We are looking for a crystal with a defect formation energy of 2.621 eV, give or take 0.400 eV, among 13 aluminium vacancies. Each candidate is calculated in turn with PBE, using the unnamed code. Earlier calculations give the following values of outward shift of the neighbours for the candidates.

```
candidate  crystal structure                                                                               defect  mean outward shift of neighbours (Å)
AlFe3                  Fm-3m                                                         Al vacancy, cell of 31 atoms                                -0.208
Al4Cu3                  C2/m                                 Al vacancy (next to 7 Al and 5 Cu), cell of 34 atoms                                -0.040
AlInAs2                 Ima2                                           Al vacancy (site 2 of 2), cell of 31 atoms                                -0.182
AlGaIn2N4                 Pm                                                         Al vacancy, cell of 31 atoms                                 0.331
GaAlN2                    Cm  Al vacancy (site 1 of 2), −3.6% biaxial strain in the (100) plane, cell of 31 atoms                                 0.198
Al4Bi2O9                Pbam                                           Al vacancy (6-fold site), cell of 29 atoms                                 0.306
TiTaAl4                 Amm2                                           Al vacancy (site 2 of 4), cell of 35 atoms                                -0.036
TaNbAl2O8               Pnc2                                           Al vacancy (site 2 of 2), cell of 47 atoms                                 0.178
Al2Mo                 P4/mmm               Al vacancy, +0.75% biaxial strain in the (001) plane, cell of 47 atoms                                -0.026
TaAlN2O                   Cc                                                         Al vacancy, cell of 39 atoms                                 0.235
AlCuSiSe4                I-4                                                         Al vacancy, cell of 34 atoms                                -0.397
Nb6AlSiC4              P-6m2                                                         Al vacancy, cell of 47 atoms                                -0.009
Zn3Al5Au4              P-42m                                           Al vacancy (site 1 of 4), cell of 23 atoms                                 0.051
```

Previous results suggest that, for aluminium vacancies, the defect formation energy is mostly higher where the outward shift of the neighbours is larger. Candidates are picked with this in mind.

We begin with the Al vacancy in Al4Bi2O9. Its defect formation energy is calculated as 11.401 eV. Too high. Moving to a smaller outward shift of the neighbours, we try the Al vacancy in AlInAs2 (-0.182 Å), which gives 3.533 eV. By a linear estimate the target sits at an outward shift of the neighbours of about -0.239 Å, so the next candidate is the Al vacancy in AlFe3, with -0.208 Å, the nearest of those left. Result: 2.486 eV. This crystal meets the target of 2.621 eV, so no further candidates need checking.